## Finding the thickness of a film with (110) faces that gives ZnSe (zinc blende) the right band gap

This search looks for the thickness of a film with (110) faces that brings the band gap of ZnSe (zinc blende) to 1.51 eV, to within 0.04 eV, using PBE in VASP. Runs are available at 4.1, 8.1, 12.2 and 16.2 Å and at no other settings.

At 12.2 Å, the opening run comes out at 1.65 eV. This result is above the target, and one run alone cannot show which way the setting should move, so the next run is made at 8.1 Å, giving 1.85 eV. Since the last step led in the wrong direction, the next calculation goes to the opposite side, at 16.2 Å, and yields 1.53 eV. With that, the target of 1.51 eV is met within the tolerance, and three runs turned out to be enough.